## Finding the strain along [110] under uniaxial stress that gives PbTiO3 (P4mm) a chosen electronic permittivity

We look for the strain along [110] under uniaxial stress that brings the electronic permittivity of PbTiO3 (P4mm) to 7.36, within 0.01, using PBEsol calculations in VASP. Runs are possible only at the following settings: 0, +0.8, +1.6 and +2.4 %.

At 0 % the first run gives 7.19. The value from the first run, taken at an end of the range, is too low. This leaves the settings on one side only, and +0.8 % comes next, giving 7.29. Drawing a straight line through the last two results puts the target near +1.36 %. The run at +1.6 %, the nearest setting, gives 7.37. That is within the tolerance. The search stops here, after three runs.